Using PBE in CP2K, we search for the pressure at which the volume per atom of GaCo4Ge3 (Pmc2_1) equals 12.914 Å³ to within 0.030 Å³. Here the choice is limited: a run can be performed at 0, 1.5, 3, 4.5 and 6 GPa, and at no other setting.

Our first run is made at 0 GPa and returns 13.439 Å³.

To correct a value that is too high, we use the fact that pressure lowers the volume per atom. It points to 1.5 GPa as the next setting, for which we find 13.298 Å³.

A linear estimate from the last two runs places the target near 5.6 GPa. The nearest setting we can use is 6 GPa, and there the calculation gives 12.929 Å³.

This meets the target of 12.914 Å³ within the tolerance, which brings the search to an end.

All of the runs described above appear in the table below, which keeps them in the order in which they were made.

| pressure (GPa) | volume per atom (Å³) |
|---|---|
| 0 | 13.439 |
| 1.5 | 13.298 |
| 6 | 12.929 |